Question: at which pressure does the minimum optical phonon frequency of ZrPtGe (half-Heusler) reach 190.1 cm⁻¹, within 0.6 cm⁻¹? Calculations with PBEsol in Quantum ESPRESSO answer it. The calculations can be done at 0, 2, 4 and 6 GPa and at no other setting.

At 0 GPa, the first run gives 177.8 cm⁻¹. The first run used a setting at one end of the range. Its result was too low. Only settings on one side remain. The next run uses 2 GPa and gives 182.1 cm⁻¹. The last two runs define a straight line. It hits the target near 5.7 GPa. The run at 6 GPa, the nearest setting, gives 190.2 cm⁻¹. The tolerance is met. The search stops here.

Below is every run from the text above, in the order of calculation.

| pressure (GPa) | min. optical phonon at Γ (cm⁻¹) |
|---|---|
| 0 | 177.8 |
| 2 | 182.1 |
| 6 | 190.2 |